# A crystal with the wanted Young's modulus among crystals of 5 elements

Goal: find a crystal among 12 crystals of 5 elements with a Young's modulus of 234 GPa ± 8 GPa. Each candidate gets its own PET-OMat-S run in UPET. The table lists the mean nearest-neighbour distance of each candidate, known from previous calculations.

| candidate | structure | mean nearest-neighbour distance (Å) |
|---|---|---|
| Mg4Cd2P2I5Cl | I4/mmm | 2.869 |
| Al2GaIn3As3P3 | P31m | 2.503 |
| TiNbAl3PtRu4 | Amm2 | 2.584 |
| Zn3Ga3Sb2AsS3 | Cm | 2.443 |
| Al2GaIn3Sb3As3 | P31m | 2.649 |
| YScGaInN4 | P2/m | 2.229 |
| YSc2AlIn2N6 | Cm | 2.062 |
| Ga4In4Bi3SbAs4 | R3m | 2.605 |
| Al2GaIn4B3Sb10 | C2 | 2.504 |
| Ti2NbVCr2N6 | P-3m1 | 2.088 |
| Ni2PtIrSi2Ge2 | Pm | 2.372 |
| Ni8Cu2Ag2SnSb3 | I4/mmm | 2.594 |

Past results on crystals of 5 elements point one way. A larger mean nearest-neighbour distance usually comes with a lower Young's modulus, and that helps decide what to try. First candidate: Al2GaIn3Sb3As3. Its Young's modulus comes out at 56 GPa. The result is below the target, so the next candidate should have a smaller mean nearest-neighbour distance. Ti2NbVCr2N6 has 2.088 Å and comes out at 326 GPa. A straight line through the last two results puts the target at a mean nearest-neighbour distance of about 2.279 Å. Among the remaining candidates, YScGaInN4 comes nearest, at 2.229 Å. It gives 248 GPa. That's too high, so next is a crystal with a larger mean nearest-neighbour distance: Ni2PtIrSi2Ge2, at 2.372 Å. It gives 178 GPa. Nothing found after four runs. The goal was 234 GPa, and the results point to a mean nearest-neighbour distance somewhere between 2.229 Å and 2.372 Å. No candidate left to try sits in that range. The nearest value came from YScGaInN4, with 248 GPa.